The task is to find a crystal with an elastic constant C12 of 141.46 GPa, within 6.00 GPa, among 8 crystals with the bcc structure. Calculations run one by one with optB88-vdW in CP2K 2026.2.

The mean nearest-neighbour distance of each candidate is known from earlier calculations. The table below lists them.

```
candidate,mean nearest-neighbour distance (Å)
Nb,2.8743
Ba,4.3142
Ta,2.8685
K,4.5435
Mo,2.7387
Ag,2.8712
W,2.7536
Li,2.9732
```

The search relies on earlier results for crystals with the bcc structure. In these, the elastic constant C12 is mostly lower where the mean nearest-neighbour distance is larger.

Mo is calculated first. It gives 163.56 GPa.

Too high. So the next pick has a larger mean nearest-neighbour distance. Nb, with 2.8743 Å, gives 137.70 GPa.

This crystal fits. The search is complete after two runs.